## Screening crystals of space group R3 by band gap

Here the goal is a band gap of 2.603 eV, to within 0.100 eV, among 12 crystals of space group R3. I did the calculations one by one with PBE in CP2K. From earlier calculations I already had the formation energy of each candidate:

```
candidate       formation energy (eV/atom)
Mg2TiGeO6                          -2.4441
TiAl3O6                            -2.8695
TaWMoP3                            -0.6855
Sc2GaInSe6                         -0.9959
MgGeSn2O6                          -1.5324
Zn2Cd2GeSn3O12                     -1.3181
AlFeBiAsO6                         -1.5343
LuGa3O6                            -2.1670
CrAl3O6                            -2.7260
LaLuYScO6                          -3.4253
NaTa2AgO6                          -2.4061
CsNaPb2F6                          -2.4773
```

In earlier results for crystals of space group R3, the ones with a higher formation energy mostly had a smaller band gap, which is what I used here.

I began with MgGeSn2O6. Its band gap comes out at 1.783 eV.

To bring the value up, LuGa3O6 is chosen for its lower formation energy (-2.1670 eV/atom). Result: 2.534 eV.

So this crystal is the answer, after two runs.